This search looks for a crystal among 16 crystals that contain oxygen whose volume per atom comes to 15.086 Å³, to within 0.400 Å³. Each is calculated in turn with rev-vdW-DF2 in Quantum ESPRESSO 7.5.

Candidates with their known mean atomic mass:

```
candidate  structure  mean atomic mass (u)
MoO3          P2_1/m                 35.99
B2O3            R-3c                 13.92
LiAsO2          P4mm                 28.46
Ge2Sb2O5       P-3m1                 52.09
CdH2O2         P-3m1                 29.28
WO2F2           Cmcm                 50.77
CO2             Pnma                 14.67
CoSO            P3m1                 35.66
IrSO            P3m1                 80.09
TaPb2BiO6       Pmm2                 90.03
As4SeO            Pc                 65.78
GeSnI2O2        P4mm                 79.52
SnSO            P3m1                 55.59
In2Ge2O5       P-3m1                 50.54
CdGe2SnO5       P3m1                 50.71
MgO           P4/mmm                 20.15
```

Earlier results for crystals that contain oxygen show that a higher mean atomic mass mostly comes with a larger volume per atom. This guides the choice of candidate.

WO2F2 is run first and gives 13.046 Å³. The result is below target, so As4SeO, with a higher mean atomic mass of 65.78 u, is next. It gives 20.551 Å³. Straight-line estimate for mean atomic mass: 54.85 u. Of the remaining crystals, SnSO (55.59 u) comes closest. Result 17.948 Å³. The result is above target, so Ge2Sb2O5, with a lower mean atomic mass of 52.09 u, is next. It gives 14.812 Å³. Target met. This crystal ends the search after four runs.